Runs with rev-vdW-DF2 in VASP determine at which pressure the volume per atom of SiGe2C (P-6m2) equals 20.06 Å³, within 0.08 Å³. The available runs cover 0, 0.5, 1 and 1.5 GPa and no other settings.

A first run at 0.5 GPa returns 20.99 Å³.

Because pressure lowers the volume per atom, a result that is too high points to 1.5 GPa as the next setting. That run gives 20.09 Å³. That is within the tolerance, which ends the search after two runs.